The aim is to find the share of Pt replaced by Rh at which the volume per atom of Pt (fcc) reaches 15.063 Å³, within 0.070 Å³. Calculations with rev-vdW-DF2 in CP2K are used to answer this. At settings other than 0, 25, 50, 75 and 100 %, no runs could be done.

The search begins at 100 %, and the result there is 13.979 Å³. With the first run at the limit of the range and its value too low, only the settings on the far side were left to try. 75 % came next and gave 14.337 Å³. A straight line through the last two runs reaches the target at about 24 %. The nearest available setting is 25 %, which gives 15.092 Å³. The result lies close enough to 15.063 Å³ to count as a match, and the search stopped here.